We look for an electronic permittivity of 4.88, within 0.10, among 12 crystals that contain tin, calculating one candidate at a time with r2SCAN+D3(BJ) in the unnamed code. The table below lists the band gap of every candidate, taken from earlier calculations.

| candidate | band gap (eV) |
|---|---|
| Mg2GeSnO6 (C2/m) | 3.3 |
| SnSeS (P-3m1) | 1.2 |
| BaNaAgSnSe4 (C2) | 1.2 |
| MgTiZnSnO6 (R3) | 3.3 |
| SnO2 (P6_222) | 2.6 |
| SnSiO4 (Cmmm) | 3.1 |
| CaSnO3 (R-3) | 3.9 |
| Mg2TiSnO6 (R3) | 3.8 |
| MgSnO3 (R-3) | 3.6 |
| TiZn2SnO6 (R3) | 3.2 |
| Ba2SnO4 (I4/mmm) | 3.5 |
| SnS2 (Fd-3m) | 1.5 |

We can use a trend from earlier results: in crystals that contain tin, a larger band gap usually comes with a lower electronic permittivity.

Starting with CaSnO3, we get an electronic permittivity of 3.58. The result is below the target, so we move to a smaller band gap. The crystal TiZn2SnO6, at 3.2 eV, gives 4.83. This crystal meets the target within the tolerance, and the search ends after two runs.